### Selecting a crystal from crystals that contain platinum by its density

The density of 11 crystals that contain platinum is to be calculated with PBE in GPAW 26.7.0, one candidate at a time, until one meets 10.03 g/cm³ within 0.50 g/cm³. The following table collects the mean atomic mass, which is known in advance for all candidates.

```
candidate            mean atomic mass (u)
GaIn3Pt2 (P-4m2)                    134.1
PdPt3 (Cu3Au type)                  172.9
PtGe2 (P6/mmm)                      113.4
CoPtSi4 (P4/mmm)                     61.1
AuPt (R-3m)                         196.0
NiPtRu2 (P2/m)                      114.0
Al8CoCuPt2 (Cmmm)                    60.7
Fe2NiPt (Pmmm)                       91.4
SrPt2 (cubic Laves)                 159.3
Li2GaPt (F-43m)                      69.7
Fe9NiPt2 (P4/mmm)                    79.3
```

The choice of candidates was guided by earlier results for crystals that contain platinum, in which a higher mean atomic mass mostly came with a higher density.

1. The search starts with NiPtRu2, for which the density is 13.90 g/cm³.
2. To bring the result down, we choose a crystal with a lower mean atomic mass, Li2GaPt at 69.7 u, which gives 8.21 g/cm³.
3. Following a linear estimate of about 83.9 u for the mean atomic mass, we choose Fe9NiPt2, the closest remaining candidate at 79.3 u, and obtain 10.37 g/cm³.

The search ends with Fe9NiPt2, whose result of 10.37 g/cm³ meets the target of 10.03 g/cm³, after three runs.